I searched 13 crystals of space group P3m1 for a band gap of 1.148 eV, allowing 0.040 eV. The calculations were made with HSE06+D3 in VASP, one candidate after another. As a starting point, here are the mean nearest-neighbour distances of the candidates from earlier calculations.

| candidate | mean nearest-neighbour distance (Å) |
|---|---|
| W2TeSe2S | 2.51 |
| In2TeSe | 2.74 |
| Al2TeSe | 2.54 |
| Sn4TeS7 | 2.59 |
| AlSnPS | 2.42 |
| Ga8Se5S3 | 2.41 |
| AlGePS | 2.32 |
| Zr2Sn2SeS7 | 2.57 |
| AlSiPS | 2.28 |
| Ga7InTe3Se5 | 2.52 |
| Hf2TiSe5S | 2.59 |
| Hf2Sn2SeS7 | 2.56 |
| Si4Se7S | 2.40 |

Earlier results for crystals of space group P3m1 show that those with a larger mean nearest-neighbour distance mostly have a smaller band gap. I used this to guide the choice of candidates. The search began with Ga7InTe3Se5, which gave 1.008 eV. To bring the value up, the next crystal needed a smaller mean nearest-neighbour distance. I took W2TeSe2S, with 2.51 Å, and the result was 1.125 eV. This is the crystal I was looking for, so the search ends here.